Using GLLB-SC in GPAW 26.7.0, the band gap is calculated for one candidate after another, in order to find which of 9 crystals with the rutile structure reaches 5.9 eV within 0.1 eV. The geometries used here come from a relaxation carried out beforehand with PBE.

The mean atomic mass is known for every candidate and is given in the following table.

| candidate | mean atomic mass (u) |
|---|---|
| CdF2 | 50.1 |
| SnO2 | 50.2 |
| ZnF2 | 34.5 |
| HfO2 | 70.2 |
| MgF2 | 20.8 |
| MgCl2 | 31.7 |
| CaCl2 | 37.0 |
| ZrO2 | 41.1 |
| MgH2 | 8.8 |

The choice is guided by earlier results for crystals with the rutile structure: where the mean atomic mass is higher, the band gap mostly takes a smaller value.

1. Starting with SnO2, the calculated band gap is 2.6 eV.
2. The result lies below the target. The next choice is therefore MgCl2, whose mean atomic mass of 31.7 u is lower. Its result is 8.3 eV.
3. The last two results suggest, by a linear estimate, a mean atomic mass of about 39.5 u. ZrO2 is closest among those left, at 41.1 u. It yields 6.6 eV.
4. The last two results, joined by a straight line, point to a mean atomic mass of about 45.0 u. The nearest candidate left is CdF2 (50.1 u), which gives 5.9 eV.

The search is thus complete: this crystal meets the requirement within the tolerance.